### The volume per atom of Pt2SnPb7 (Cm) as a function of biaxial strain in the (001) plane

At which biaxial strain in the (001) plane does the volume per atom of Pt2SnPb7 (Cm) come to 26.51 Å³, to within 0.02 Å³? This question is addressed through PET-OMAD-S calculations carried out in UPET. The available settings are limited to -1, -0.5, 0, +0.5 and +1 %, and calculations at intermediate values are not possible.

The initial run was made at 0 % and produced 26.45 Å³. Because stretching a crystal usually gives it more volume, a value that is too low indicates which side of the range to pursue. The run at +1 % was chosen on that basis and yields 26.66 Å³. A linear estimate from the last two results places the target at about +0.29 %. The run was made at +0.5 %, the closest setting available, and yielded 26.56 Å³. No setting meets the tolerance. The neighbouring settings 0 % and +0.5 % give results on either side of the target of 26.51 Å³, but neither lies close enough to it. The closer of the two is +0.5 %, at 26.56 Å³. Linear interpolation between the two results places the target at approximately +0.27 %.

The table below gives the complete record of runs, arranged in the order in which they were made.

```
strain (%),volume per atom (Å³)
0,26.45
1,26.66
0.5,26.56
```